Here we search 11 crystals with the spinel structure for a minimum direct gap of 2.1 eV, to within 0.1 eV. Each candidate is calculated in turn with PBE0@PBE, using GPAW. For the record, PBE was used to relax the crystal structures before these values were calculated.

Here is the mean atomic mass of every candidate, which is known beforehand.

| candidate | mean atomic mass (u) |
|---|---|
| Cd2SnO4 | 58 |
| ZnAl2S4 | 35 |
| CdAl2O4 | 33 |
| MgAl2S4 | 30 |
| Ga2CdO4 | 45 |
| In2CdO4 | 58 |
| Al2HgS4 | 55 |
| Al2CdS4 | 42 |
| Na2MoO4 | 29 |
| CaBi2O4 | 75 |
| ZnAl2O4 | 26 |

In earlier results for crystals with the spinel structure, a smaller minimum direct gap mostly came with a higher mean atomic mass, so the mean atomic mass serves as a guide. The search opens with Al2CdS4, and the result is 4.2 eV. That is too high, so a crystal with a higher mean atomic mass is next: Cd2SnO4, whose mean atomic mass is 58 u. It gives 2.2 eV. This is the crystal we were looking for, found after two runs.